The goal is the share of Ga replaced by In at which GaAlP2 (R3m) has a density of 3.407 g/cm³, to within 0.020 g/cm³. Each run uses PBEsol in the unnamed code. Runs are possible only at 0, 33.3, 66.7 and 100 %.

We start at 100 % and get 3.709 g/cm³. The value from the first run is too high. That run used an extreme setting, so every remaining setting lies on one side. We try 66.7 % next and get 3.575 g/cm³. A straight line through the last two runs reaches the target near 25 %. The nearest available setting is 33.3 %, which gives 3.421 g/cm³. This is within the tolerance. The search ends.